Among 11 crystals of space group Cmmm that contain oxygen, one with a shear modulus of 49.78 GPa, within 3.00 GPa, is sought. Candidates are calculated one at a time with MACE-MPA-0 in MACE.

Earlier calculations provide the formation energy of every candidate, listed below.

```
candidate,formation energy (eV/atom)
NbOsO4,-1.79
GeSnS2O2,-0.79
TiNb3O8,-2.75
NaLiBi2O6,-1.21
ScPO4,-2.59
Zr3GeO8,-3.01
TiSiO4,-2.94
Hf3NbO8,-3.37
Ba3ZrSn2O9,-2.68
ScSbO4,-2.50
NaLaHf2O6,-3.41
```

Among crystals of space group Cmmm that contain oxygen, those with a higher formation energy have mostly had a lower shear modulus in earlier results, and the choice of candidates follows this.

The search starts with NaLaHf2O6, whose shear modulus comes out as 88.84 GPa. Too high. Next is ScSbO4, whose formation energy is higher at -2.50 eV/atom, giving 84.13 GPa. The result is too high, so NbOsO4 follows, with a higher formation energy of -1.79 eV/atom. It yields 40.79 GPa. Formation energy of the wanted crystal, as inferred from the results and the search rule: between -2.50 eV/atom and -1.79 eV/atom. No untried candidate lies in this range, so the search stops here. The closest value, 40.79 GPa, belongs to NbOsO4.